## Which of the crystals of space group Pm has the wanted effective hole mass

Which of 11 crystals of space group Pm has an effective hole mass of 0.75 mₑ, within 0.04 mₑ? The effective hole mass is calculated for one candidate at a time, with AM05 in SIESTA 5.4.2.

Earlier calculations give the band gap for every candidate. These values are listed here.

```
candidate	band gap (eV)
MgZn5Cd2O8	0.620
MgZn3Te2SeS	1.131
ScAlB2N4	2.146
ZnBe3SO3	1.738
Mg3Zn5O8	1.432
MgZn6CdO8	0.826
Mg3ZnTe2SeS	1.403
AlGa3In4N8	0.517
Mg2Zn5CdO8	0.922
BaSrZrTiO6	2.241
Cs3TlPb4Br12	2.781
```

Guide for this search: among crystals of space group Pm, those with a larger band gap mostly have a larger effective hole mass. This comes from earlier results. First: Cs3TlPb4Br12. Result: 2.86 mₑ. The value is too high, so the search moves to a smaller band gap. MgZn5Cd2O8 has 0.620 eV, and its result is 0.45 mₑ. Linear estimate: band gap about 0.889 eV. Closest left: Mg2Zn5CdO8, at 0.922 eV. Value: 0.70 mₑ. A straight line through the last two results puts the target at a band gap of about 0.982 eV. MgZn3Te2SeS comes nearest among those left, at 1.131 eV. It gives 0.32 mₑ. MgZn3Te2SeS went the wrong way. So the band gap alone does not decide the result. The search continues. We are below the target. So we look for a larger band gap. Mg3Zn5O8, at 1.432 eV, gives 0.74 mₑ. The target was 0.75 mₑ. This crystal meets it. No further candidates are needed.